### Finding a set effective hole mass among crystals that contain germanium

Search over 10 crystals that contain germanium for an effective hole mass of 1.8 mₑ, within 0.1 mₑ. Method: r2SCAN+rVV10. Program: VASP 6.6.1. One candidate per run. The crystal structures come from an earlier relaxation with r2SCAN+D3(BJ). From earlier calculations, the candidates have the following values of band gap.

| candidate | structure | band gap (eV) |
|---|---|---|
| GeS2 | Ibam | 2.21 |
| Ge3As2P | C2/m | 0.65 |
| Ge3Sb2O9 | P6_3/m | 3.53 |
| AlGeTe3 | P-31m | 1.35 |
| SiGeS4 | Pbcm | 2.45 |
| SiGeS4 | Pccm | 2.49 |
| Si3GeS8 | I-42m | 1.60 |
| Al2Ge4O11 | P-1 | 2.94 |
| Si3GeO8 | I-42m | 4.53 |
| CrGeTe3 | R-3 | 0.53 |

Earlier results for crystals that contain germanium show that a larger band gap mostly goes with a larger effective hole mass. This guides the choice. Starting with Al2Ge4O11 gives an effective hole mass of 3.2 mₑ. This is too high. The next candidate is AlGeTe3, whose band gap is smaller, at 1.35 eV. It gives 0.3 mₑ. A straight line through the last two results puts the target at a band gap of about 2.17 eV. Of the candidates left, GeS2 comes nearest, with 2.21 eV. It gives 1.8 mₑ. This is the one that was looked for, with the target of 1.8 mₑ met.